### Finding the pressure that gives Al5AuW2 (P4/mmm) the wanted volume per atom

We look for the pressure that gives Al5AuW2 (P4/mmm) a volume per atom of 15.38 Å³, within 0.09 Å³. Each run is a PBE calculation in VASP 6.6.1. Pick the setting from this list: 0, 5, 10 and 15 GPa. Other values cannot be run.

First we calculate at 0 GPa. This gives 15.67 Å³.
So far the result is too high. We use a known fact here: pressure lowers the volume per atom. This points to 10 GPa, which gives 14.80 Å³.
A linear estimate from the last two runs gives about 3.3 GPa. The nearest setting available is 5 GPa. There we get 15.21 Å³.
The target 15.38 Å³ lies between the results for 0 GPa and 5 GPa. These two settings are neighbours. Neither result is within the tolerance. The closest is 5 GPa, with 15.21 Å³. A straight line between the two results reaches the target at about 3.2 GPa.

All runs are collected in the following table, in the order in which they were made.

```
pressure (GPa)  volume per atom (Å³)
0                              15.67
10                             14.80
5                              15.21
```